Using VASP with PBEsol, we calculate the maximum zone-centre phonon frequency without LO shift of 9 crystals of three elements one at a time, until one reaches 284.6 cm⁻¹ within 10.0 cm⁻¹. From earlier calculations, the mean nearest-neighbour distance of each candidate is already known. The values are listed below.

```
candidate         structure  mean nearest-neighbour distance (Å)
ZnSO4                 F-43m                               1.5407
Cu2ClF               P4/mmm                               2.2310
LaFeO3     cubic perovskite                               2.0615
TaNbP2               P4/mmm                               2.5071
PbAsO3                Fm-3m                               2.0807
NiPtRu2                P3m1                               2.5562
TlBiSe2                R-3m                               3.0112
HfTiN2                  R3m                               2.0125
AgBiO2                 P4mm                               2.2727
```

For crystals of three elements, earlier results suggest a simple trend: the mean nearest-neighbour distance and the maximum zone-centre phonon frequency without LO shift tend to move in opposite directions, so a larger mean nearest-neighbour distance mostly means a lower maximum zone-centre phonon frequency without LO shift. We let this trend guide the search.

Our starting candidate is Cu2ClF. Its maximum zone-centre phonon frequency without LO shift turns out to be 328.0 cm⁻¹. Since the value is too high, the next candidate should have a larger mean nearest-neighbour distance. We take AgBiO2, with 2.2727 Å, which gives 373.2 cm⁻¹. This result for AgBiO2 lies further from the target, which the rule of thumb did not predict. So the mean nearest-neighbour distance is only part of the picture, and we carry on. We are above the target, and a crystal with a larger mean nearest-neighbour distance comes next: TaNbP2, at 2.5071 Å. Its result is 358.5 cm⁻¹. That lies above the target, so we look for a larger mean nearest-neighbour distance. The choice is NiPtRu2, whose mean nearest-neighbour distance is 2.5562 Å, and the result is 286.9 cm⁻¹. That matches the target of 284.6 cm⁻¹, so this is the crystal we wanted, and the search is complete after four runs.